This search looks for the pressure at which the lattice parameter b of YNbO4 (P2_1) comes to 5.2326 Å, within 0.0010 Å, using SevenNet-0 in SevenNet. Our setup supports runs at 0, 1.5, 3 and 6 GPa only.

Starting at 3 GPa, the calculation gives 5.2254 Å. The current result is too low, and pressure usually shortens the lattice parameters. The next run therefore uses 0 GPa and yields 5.2414 Å. A straight line through the two latest results meets the target near 1.6 GPa, so the next run uses 1.5 GPa and returns 5.2320 Å. The result matches the target of 5.2326 Å within the tolerance, and the search stops after three runs.